**Tuning the density of states near the Fermi level of Sc2Co (I4/mcm) by means of the thickness of a film with (101) faces**

For Sc2Co (I4/mcm), we look for the thickness of a film with (101) faces giving a density of states near the Fermi level of 1.22 states/eV per atom, accepting results within 0.01 states/eV per atom. The calculations use PBE in SIESTA 5.4.2. No intermediate settings are available, as runs are limited to 4.2, 6.3, 8.4 and 10.5 Å.

We start at 6.3 Å, which gives 1.18 states/eV per atom. Too low. A single run cannot indicate the direction of change, so we try 10.5 Å next, which gives 1.22 states/eV per atom. As this falls within the tolerance, the search is complete after two runs.